Target: a minimum direct gap of 6.579 eV for Si2SnO6 (C2), within 0.040 eV. The pressure is varied. Runs use GLLB-SC in GPAW 26.7.0. Structures were relaxed with LDA before these calculations. Runs are available only at 0, 4, 8 and 16 GPa.

Starting at 0 GPa gives 6.742 eV.
The first run used the setting at the end of the range, and its value was too high. Only settings on one side remain. The next run uses 8 GPa and gives 6.128 eV.
By a straight line through the last two results, the target lies near 2.1 GPa. So the next run is at 4 GPa. It gives 6.558 eV.
That is close enough to 6.579 eV. Search done after three runs.